Screening crystals that contain aluminium for a target Grüneisen parameter

One of 10 crystals that contain aluminium is wanted whose Grüneisen parameter is 2.099 within 0.060. The Grüneisen parameter comes from PBE runs in Quantum ESPRESSO 7.5, one crystal per run.

Previous calculations provide the bulk modulus for each candidate, shown in the table.

```
candidate    structure  bulk modulus (GPa)
AlAs       zinc blende                  67
Al2NiRu        Heusler                 181
AlRh         CsCl type                 196
Al2SbP           P-4m2                  63
AlP        zinc blende                  82
AlIr         CsCl type                 231
Al2SbAs          P-4m2                  57
AlSb       zinc blende                  49
AlRu         CsCl type                 205
AlBAs2           P-4m2                  89
```

In earlier results for crystals that contain aluminium, bulk moduli and Grüneisen parameters mostly rise together: a higher bulk modulus, a larger Grüneisen parameter. The selection follows this trend. We start with Al2SbAs and obtain 0.624. The result is below the target. We move to a higher bulk modulus and take AlRu (205 GPa), which gives 1.860. Since that is too low, AlIr, with a higher bulk modulus of 231 GPa, is next. Result: 2.124. Done: AlIr, with 2.124.